**The electron affinity of films with (0001) faces: a screening study**

To identify which of 8 films with (0001) faces has an electron affinity of 4.7 eV, within 0.1 eV, candidates are calculated singly with PBEsol in SIESTA. All structures were relaxed with PBE before these calculations. For each candidate, the band gap from previous calculations is given in the table below.

| candidate | crystal structure | film | band gap (eV) |
|---|---|---|---|
| InCu3O2(0001) | R-3m | 13.1 Å | 0.423 |
| Y2O3(0001) | R-3c | 10.1 Å | 2.999 |
| In2S3(0001) | R-3c | 6.0 Å | 1.264 |
| Ge(0001) | P6_3/mmc | 10.1 Å, H-capped | 0.158 |
| Ge3N4(0001) | P6_3/m | 6.2 Å | 1.022 |
| Si3N4(0001) | P6_3/m | 7.3 Å | 1.729 |
| GaInO3(0001) | R-3 | 14.3 Å | 1.505 |
| LiTaO3(0001) | R-3 | 4.8 Å | 4.384 |

Among films with (0001) faces, those with a larger band gap have mostly had a smaller electron affinity in earlier results, and the search uses this as a guide.

1. The calculation for Si3N4(0001), chosen first, gives an electron affinity of 4.0 eV.
2. Too low. Moving to a smaller band gap, the next candidate is In2S3(0001) (1.264 eV), with a result of 4.7 eV.

This lies inside the tolerance, which identifies this crystal as the one sought.